# Minimum direct gap of YInN2 (Cm) as a function of biaxial strain in the (010) plane

We want the biaxial strain in the (010) plane at which YInN2 (Cm) has a minimum direct gap of 1.23 eV, with a tolerance of 0.02 eV. Each run is a PBEsol calculation in GPAW. Only the following settings can be used in a run: 0, +1.2, +2.4 and +3.6 %.

We start at +3.6 %. The result is 0.89 eV. The result of the first run, made at the edge of the range of settings, was below the target. This leaves settings on one side only. Of these, +2.4 % is run next, with the result 1.06 eV. The linear estimate from the last two runs is about +1.2 %. At +1.2 %, the nearest available setting, the result is 1.22 eV. This lies within the tolerance around the target, and the search is complete after three runs.